Among 13 crystals of space group Imm2, we look for one with an estimated Vickers hardness of 12.6 GPa, within 0.1 GPa, calculating each candidate separately with PBE in CP2K.

Below, the mean nearest-neighbour distance of each candidate is given as found in earlier calculations.

```
candidate   mean nearest-neighbour distance (Å)
Al3Sb2As                                   2.56
Al2GaSb2As                                 2.57
Al3SbAs2                                   2.52
GaIn2AsP2                                  2.52
GaIn2As2P                                  2.56
Si3GeSn2                                   2.53
Ga2InSbP2                                  2.48
Si2Ge3Sn                                   2.46
GaIn2Sb2As                                 2.67
AlGaInN3                                   1.99
Al3AsP2                                    2.40
Al2GaAsP2                                  2.40
SiGe9                                      2.47
```

Earlier results indicate that, for crystals of space group Imm2, the estimated Vickers hardness is mostly lower where the mean nearest-neighbour distance is larger. The choice of candidates follows this pattern.

Calculating GaIn2Sb2As first gives an estimated Vickers hardness of 3.5 GPa. Since the value is too low, we turn to AlGaInN3, with a smaller mean nearest-neighbour distance of 1.99 Å. The result is 12.7 GPa. With this result, the search has found its crystal after two runs.